Target for Se (P3_221): a density of 5.73 g/cm³, within 0.05 g/cm³. I vary the pressure and calculate each setting with r2SCAN+D3(BJ) in GPAW. My calculations are restricted to 0, 2, 4 and 6 GPa, so the answer has to come from those runs.

Starting point: 6 GPa, giving 6.00 g/cm³.

Pressure raises the density. With the current value too high, that points me to 4 GPa, and the run there gives 5.74 g/cm³. That is inside the tolerance, and I need no further runs.